The question in this section is which of 11 crystals that contain manganese has a formation energy of -1.17 eV/atom, to within 0.04 eV/atom. The formation energy was calculated one candidate at a time with rev-vdW-DF2 in VASP. The mean atomic mass of each candidate is already known and is listed in the table below.

```
candidate         structure  mean atomic mass (u)
MnBi2P2I2              R-3m                   113
MnTeS                 P-6m2                    72
MnSi                  P2_13                    42
Mn2SbCl                P4mm                    67
Mn2TeSeS2              P2/m                    63
MnSnS3                  R3m                    54
MnGeO2                 C2/m                    40
LaMnO3     cubic perovskite                    48
MnPtGe             P4_2/mmc                   108
MnZnPBr                 R3m                    58
MnGe                  P2_13                    64
```

The choice of candidates was guided by earlier results for crystals that contain manganese, in which a higher mean atomic mass is mostly accompanied by a higher formation energy.

First, MnSi was calculated, and the result is -0.46 eV/atom. Since the result is too high, I moved to MnGeO2, whose mean atomic mass is lower at 40 u, and this gives -1.18 eV/atom. As this falls within the tolerance, this crystal is the one sought, and no further crystals were examined.